For 10 films with (101) faces, the ionisation energy is not yet known. The crystal that reaches 4.247 eV, within 0.070 eV, is located by calculating the candidates successively with PBEsol in VASP.

For each of the candidates, the band gap is already known from previous calculations and is shown below.

\begin{tabular}{lrrr}
\hline
candidate & crystal structure & film & band gap (eV) \\
\hline
Pt3S2O(101) & – & 9 Å, O at the surface & 0.267 \\
SnF2(101) & P4\_12\_12 & 8.6 Å & 3.392 \\
NaMgAs(101) & P4/nmm & 11.2 Å & 0.494 \\
CaMoO4(101) & I4\_1/a & 14.2 Å & 3.520 \\
GdNbO4(101) & I4\_1/a & 14.2 Å & 2.933 \\
NaInTe2(101) & I4/mcm & 10.8 Å & 0.894 \\
ScAlN2(101) & I4\_1/amd & 7.7 Å & 1.325 \\
InTe(101) & I4/mcm & 8.1 Å & 0.201 \\
SrFe2As2(101) & I4/mmm & 3.7 Å & 0.264 \\
Ba3Sc2O6(101) & I4/mmm & 12.1 Å & 2.465 \\
\hline
\end{tabular}

Among films with (101) faces, a larger band gap has generally gone together with a higher ionisation energy in earlier results, and the search makes use of this.

The search begins with NaMgAs(101). Its ionisation energy is calculated to be 4.834 eV. As the result exceeds the target, the next candidate should have a smaller band gap. InTe(101), with 0.201 eV, gives 4.278 eV. Since this result is within the tolerance, the crystal in question is the one looked for.